**Finding the share of Al replaced by B that gives Al6P5N (P31m) a chosen Young's modulus**

This section describes a search: at which share of Al replaced by B does the Young's modulus of Al6P5N (P31m) come to 316 GPa, within 10 GPa? The calculations were done with PET-MAD-S 1.6, using UPET 0.3.1. The choice is limited to 0, 33.3, 66.7, 83.3 and 100 %. Runs at other settings are not possible.

The first run, at 0 %, gives 141 GPa. Since the first run, at the very edge of the range, fell short of the target, the search could only move one way. The run at 66.7 % followed and returned 273 GPa.

A straight line through the last two runs reaches the target at about 88 %. The nearest available setting is 83.3 %, which gives 314 GPa. Since this is within the tolerance, we stop here.